A minimum direct gap of 1.99 eV, within 0.09 eV, is the target for a search among 9 crystals that contain germanium. The calculations use PW91 in SIESTA 5.4.2, one candidate after another. The crystal structures were relaxed with PBEsol beforehand.

The table lists the known mean atomic mass of every candidate.

```
candidate  structure  mean atomic mass (u)
ZrSi2GeO8         C2                  29.0
HfGeO4       P-42_1m                  52.5
Ge6Te5S           P1                  92.2
SiGe           I-4m2                  50.4
InAgGe2O6        R-3                  46.4
Zr3GeO8        P-4m2                  39.5
MgGeO3          C2/c                  29.0
AlAgGe2O6        R-3                  37.6
Hf2SiGeO8         Pm                  48.8
```

Earlier results for crystals that contain germanium show that those with a higher mean atomic mass mostly have a smaller minimum direct gap. This guides the choice among the candidates.

First comes Zr3GeO8. Its minimum direct gap is 1.02 eV. Since the value lies below the target, ZrSi2GeO8 is chosen next for its lower mean atomic mass of 29.0 u. It yields 4.46 eV. The last two results, joined by a straight line, call for a mean atomic mass near 36.5 u. Among those left, AlAgGe2O6 (37.6 u) is closest. It gives 2.03 eV. The result lies within the tolerance, so this crystal is the one sought. The search took three runs.